This section searches 13 crystals that contain zinc for one with a minimum direct gap of 0.96 eV. A deviation of 0.10 eV is allowed. Each candidate is calculated separately with PBE in VASP 6.6.1.

Earlier calculations provide the mean nearest-neighbour distance of all candidates. These values are listed below.

```
candidate	mean nearest-neighbour distance (Å)
ZnCl2 (I-42d)	2.301
MgZn2Hg2S5 (Imm2)	2.419
ZnSe (wurtzite)	2.483
MgTi2ZnO6 (R3)	1.915
Mg2ZnTe2S (P3m1)	2.603
ZnPb2S3 (I4/mmm)	2.499
Zn3BeTe4 (Cm)	2.558
Mg2ZnCd3Te6 (C222)	2.777
La2TiZnO6 (R-3)	2.067
ZnPb4Se4S (I4mm)	2.758
ZnHgSeS (R3m)	2.447
Y4MgZnSe8 (F-43m)	2.654
Mg2Zn4SeS5 (P3m1)	2.394
```

The choice of candidate follows earlier results. For crystals that contain zinc, the minimum direct gap mostly falls as the mean nearest-neighbour distance rises. The search begins with ZnHgSeS. Its minimum direct gap is 0.15 eV. Since the value is too low, the search moves to a smaller mean nearest-neighbour distance. The next candidate is ZnCl2, with 2.301 Å. It gives 4.09 eV. A straight line through the last two results puts the target at a mean nearest-neighbour distance of about 2.417 Å. Of the remaining candidates, MgZn2Hg2S5 comes nearest, with 2.419 Å. It gives 0.98 eV. The target of 0.96 eV is met within the tolerance. The search over crystals took three runs.